# Choice of the strain along [100] under uniaxial stress for a wanted minimum direct gap in Si3GeO8 (P2/m)

The strain along [100] under uniaxial stress is sought at which the minimum direct gap of Si3GeO8 (P2/m) reaches 3.456 eV, within 0.010 eV. This is answered by calculations with PBE in GPAW. Calculations can be carried out at -3.6, -2.4, -1.2 and 0 %, and at no other settings.

The search is started at 0 %. The result is 3.402 eV. Too low a value was returned by the first run. That run had been made at an extreme setting. For this reason the remaining candidates all lie on one side, and -2.4 % is taken next. The result is 3.533 eV. The target is placed at about -1.0 % by a straight line through the last two runs. The run at -1.2 %, the nearest setting, gives 3.459 eV. At -1.2 %, 3.459 eV is obtained. This meets the target of 3.456 eV. In all, three runs were made.